Out of 15 crystals that contain tin, which one has a formation energy of -2.1718 eV/atom (within 0.1000 eV/atom)? To find out, we calculated the formation energy for the candidates one after the other, using PBEsol in VASP 6.6.1.

We already have the mean atomic mass for all candidates. It is given in the following table.

| candidate | structure | mean atomic mass (u) |
|---|---|---|
| SiGeSnPb2C3 | Pmm2 | 83.7 |
| Sn3N4 | P31c | 58.9 |
| SnPbO3 | Amm2 | 74.8 |
| Ge3SnS4 | Pm | 58.1 |
| Ta4GeSnC4 | Imm2 | 96.3 |
| In4Ag3Sn | Pm | 112.7 |
| Ba2ZrSnO6 | P4/mmm | 58.1 |
| CaLaSn6 | P4/mmm | 111.4 |
| Zr2GeSnO8 | P2/m | 41.8 |
| Ge2SnS3 | P-3m1 | 60.0 |
| SnTe2 | Fd-3m | 124.6 |
| SnSiO4 | Pc | 35.1 |
| Hf3Si2GeSn2O16 | Pmm2 | 48.2 |
| SnSiO3 | R-3 | 39.0 |
| Ni2AuSn | Cmcm | 108.3 |

Previous results for crystals that contain tin suggest that the mean atomic mass and the formation energy tend to rise together: a higher mean atomic mass mostly means a higher formation energy. We let this guide our choice.

For In4Ag3Sn, our first candidate, we get a formation energy of 0.0056 eV/atom. This is higher than we want, so we went to Ge2SnS3, whose mean atomic mass of 60.0 u is lower. We get -0.3218 eV/atom. This is too high, so next we tried a crystal with a lower mean atomic mass: SnSiO4, whose mean atomic mass is 35.1 u. It gives -2.1253 eV/atom. Since this is within the tolerance of the target, we can stop here.